The task: find the share of Ti replaced by Zr at which the lattice parameter b of TiMo2 (Fmmm) comes to 4.545 Å, within 0.001 Å. The runs use EAM in LAMMPS. For this search, the available settings are 0, 8.33, 12.5 and 25 %. Values in between cannot be calculated.

Run one is at 0 %. It yields 4.532 Å.

Because the first run sat at the end of the range and came out too low, only one side can be searched. 12.5 % is tried next. It yields 4.545 Å. This is within the tolerance. The search ends.